The aim is the strain along [0001] under uniaxial stress that brings the minimum direct gap of GaInN2 (P3m1) to 0.18 eV within 0.01 eV. The calculations use MS2 in GPAW 26.7.0. The geometries entering these calculations had been relaxed with PBEsol. Calculations are available only at -1.2, 0, +1.2 and +2.4 %.

A first run at 0 % returns 0.34 eV.

A single run leaves the direction open, and the value is above the target. We therefore calculate at -1.2 % as well and obtain 0.40 eV.

A straight line through the two most recent points meets the target near +3.2 %. The run at +2.4 %, the nearest possible setting, yields 0.18 eV.

The target of 0.18 eV is thus met within the tolerance, and the search stops here.